The mean nearest-neighbour distance of TaWMo (Fmm2) should come to 2.734 Å, within 0.001 Å. The question is which strain along [100] under uniaxial stress achieves this. Runs with PBE in VASP 6.6.1 are used to find out. Settings are fixed in advance. They are -3, -1.5, 0, +1.5 and +3 %, and runs are possible at these only.

At 0 %, the first calculation gives 2.742 Å.

So far the result is too high. Since stretching a crystal usually moves its atoms apart, the search moves to −1.5 %. That run gives 2.734 Å.

This lies within the tolerance. The search took two runs.